Finding the biaxial strain in the (11-20) plane at which BN (wurtzite) reaches a given in-plane stress

In this example, the biaxial strain in the (11-20) plane is sought at which the in-plane stress of BN (wurtzite) reaches -8.09 GPa, within 2.00 GPa. The question is answered by calculations with PBEsol in GPAW 26.7.0. It should be kept in mind that runs are possible at -1.6, -0.8, +0.8 and +1.6 % and at no other settings.

The first run is made at +0.8 %, and a value of 8.10 GPa is obtained. So far the result is too high. It is known that more stretching needs more tensile stress. Accordingly, -0.8 % is tried next, and -8.61 GPa is obtained. The difference from the target, -8.09 GPa, is now within the tolerance, so the search can be ended. By interpolation between the runs, a value of exactly -8.09 GPa is expected at about -0.750 %.